Search of crystals that contain aluminium for a given electronic permittivity

Target: an electronic permittivity of 4.801 within 0.200, among 10 crystals that contain aluminium. Each candidate is calculated in turn with r2SCAN in the unnamed plane-wave code. The table lists the minimum direct gap of each candidate, as obtained in earlier calculations.

```json
[
  {"candidate": "Al3As2P (P3m1)", "minimum direct gap (eV)": 2.75},
  {"candidate": "AlGa2P3 (I-4m2)", "minimum direct gap (eV)": 2.08},
  {"candidate": "AlN (NiAs type)", "minimum direct gap (eV)": 5.91},
  {"candidate": "AlCuSe2 (I-42d)", "minimum direct gap (eV)": 1.50},
  {"candidate": "Al2Ga2SiO8 (C2/m)", "minimum direct gap (eV)": 4.46},
  {"candidate": "Al5AsN4 (I-4)", "minimum direct gap (eV)": 2.38},
  {"candidate": "AlPO4 (I-4)", "minimum direct gap (eV)": 6.50},
  {"candidate": "Al4GaAsP4 (R3m)", "minimum direct gap (eV)": 2.27},
  {"candidate": "AlGa3In2N6 (P31m)", "minimum direct gap (eV)": 1.66},
  {"candidate": "AlAgS2 (I-42d)", "minimum direct gap (eV)": 2.52}
]
```

For crystals that contain aluminium, earlier results link a larger minimum direct gap mostly to a lower electronic permittivity. The search uses this to choose candidates.

1. For Al5AsN4, the first candidate, the electronic permittivity is 5.555.
2. To bring the value down, Al3As2P with a larger minimum direct gap (2.75 eV) is calculated next: 7.896.
3. The result for Al3As2P moved away from the target, against the rule of thumb, so minimum direct gap is not all that counts. The search goes on. Since the value is too high, the search moves to a larger minimum direct gap: AlN (5.91 eV), giving 4.869.

The result is within the tolerance, and this crystal is the one sought.